## Progress report: searching crystals that contain fluorine for a chosen extinction coefficient at 193 nm

Using r2SCAN in VASP 6.6.1, we calculate the extinction coefficient at 193 nm of 11 crystals that contain fluorine one at a time until we find one at 1.62, within 0.06.

For each candidate, the band gap is known from previous calculations, as listed below.

| candidate | structure | band gap (eV) |
|---|---|---|
| CaHF | P-43m | 4.16 |
| Sc2In2N3F3 | C2 | 2.14 |
| Sc2In2P3F3 | C2 | 0.73 |
| Sc2In2Sb3F3 | C2 | 0.00 |
| Ca4H7F | P-43m | 1.55 |
| TiSnF6 | Fm-3m | 2.73 |
| CsCdF3 | cubic perovskite | 4.08 |
| CaF2 | fluorite | 7.98 |
| ZrPdF6 | R-3 | 0.00 |
| KCdF3 | cubic perovskite | 3.79 |
| CaHF | half-Heusler | 5.15 |

Among crystals that contain fluorine, a larger band gap has mostly gone together with a lower extinction coefficient at 193 nm in earlier results. That trend helps decide which candidate to try next. The first candidate is Sc2In2P3F3, and its extinction coefficient at 193 nm comes out as 1.48. The target lies higher, so we went to a crystal with a smaller band gap: Sc2In2Sb3F3, at 0.00 eV, which gives 1.62. This is within the tolerance, so this crystal is the one sought.